Selection among indium-doped crystals of a crystal with a prescribed maximum gap near the Fermi level

The following question is considered: which of 13 indium-doped crystals has a maximum gap near the Fermi level of 2.9 eV, within 0.1 eV? The maximum gap near the Fermi level is obtained with PBEsol in the unnamed plane-wave code, one candidate after another. For each candidate, the distance to the site's neighbours has already been calculated. The values are given below.

```
candidate	crystal structure	defect	mean distance to neighbours (Å)
GaCd2AgTe4	I-42m	In-doped, cell of 32 atoms	2.79
AgGaS2	I-42d	In-doped, cell of 32 atoms	2.46
Mg2ZnO3	P-3m1	In-doped, cell of 48 atoms	2.19
ZnGeO3	Pnma	In-doped, cell of 40 atoms	2.11
AlGa3O6	R3	In-doped, cell of 40 atoms	2.12
Si2N2O	Cmc2_1	In-doped, cell of 40 atoms	2.04
Pb5TeSeS3	R3m	In-doped, cell of 40 atoms	2.75
Pb2SeS	R-3m	In-doped, cell of 28 atoms	2.87
GeSe2	I-42d	In-doped, cell of 48 atoms	2.59
SnSiO4	Cmmm	In-doped, cell of 48 atoms	2.10
ZnGa2S4	–	In-doped, sheet, cell of 28 atoms	2.59
Zn2Ge2As3P	C2	In-doped, cell of 32 atoms	2.57
GaAlP2	R3m	In-doped, cell of 28 atoms	2.54
```

Earlier results for indium-doped crystals show that those with a larger distance to the site's neighbours mostly have a smaller maximum gap near the Fermi level. This is used to guide the choice of candidates.

The calculation is first performed for In-doped AgGaS2, yielding a maximum gap near the Fermi level of 0.8 eV. To raise the result, a crystal with a smaller distance to the site's neighbours is required, and In-doped Si2N2O, with 2.04 Å, is selected. It gives 4.3 eV. From a straight line through the two most recent results, a distance to the site's neighbours of about 2.21 Å is expected to meet the target. The next candidate is In-doped Mg2ZnO3, whose distance to the site's neighbours of 2.19 Å comes closest, and the result is 2.3 eV. A linear estimate from the last two results puts the target at a distance to the site's neighbours of about 2.15 Å. The closest remaining candidate is In-doped AlGa3O6 (2.12 Å), for which 2.9 eV is obtained. The target of 2.9 eV is met within the tolerance, and the search among the crystals ends here.